Searching crystals that contain oxygen for a chosen minimum direct gap

We have 12 crystals that contain oxygen and want one with a minimum direct gap of 6.939 eV, within 0.100 eV. The minimum direct gap is calculated for one candidate at a time, with GLLB-SC using GPAW 26.7.0. Before these calculations, the structures had been relaxed with another method, PBEsol. The following table lists the candidates together with their mean atomic mass, which is already known.

```
candidate,structure,mean atomic mass (u)
Cs2HgO2,I4/mmm,99.7
MgHf2CdO6,R3,59.0
SrHgO2,R-3m,80.1
CaCdS2O8,Amm2,28.7
WSnO5,Pmc2_1,54.6
Li4SiGeO6,Cm,18.7
RbAgO,I4/mmm,69.8
CO2,P3_221,14.7
Hf3TiO8,Amm2,59.3
KNbO3,Amm2,36.0
WMoPb2O8,I-4,68.5
MgAlGaO4,Imma,26.4
```

The choice is guided by earlier results for crystals that contain oxygen. In these, a higher mean atomic mass mostly comes with a smaller minimum direct gap. First we calculate Li4SiGeO6 and obtain 7.638 eV. This is above the target. A higher mean atomic mass should help. CaCdS2O8 has a mean atomic mass of 28.7 u, and its result is 6.894 eV. This crystal therefore meets the target, and the search stops after two runs.